### CsGeCl3 (R3m): the biaxial strain in the (0001) plane at which a target band gap is reached

This page records a search for the biaxial strain in the (0001) plane that gives CsGeCl3 (R3m) a band gap of 3.58 eV, within 0.01 eV. All runs were made with G0W0@LDA in ABINIT. The crystal structures had been relaxed with PBE before these calculations. Only the settings -1.5, -0.75, 0, +0.75 and +1.5 % can be used for the runs.

At +1.5 %, a value of 3.88 eV is found in the first run. Too high a value was returned by the first run, made at an extreme setting. This left settings on a single side, of which 0 % was taken next. It gave 3.70 eV.

About −1.00 % is obtained as a linear estimate from the last two runs. −0.75 % is the nearest setting available, and 3.63 eV is found there. A straight line through the last two runs reaches the target at about −1.29 %. The nearest available setting, −1.5 %, gives 3.58 eV. The result lies close enough to the target, and no further runs are needed. In total, four runs were made.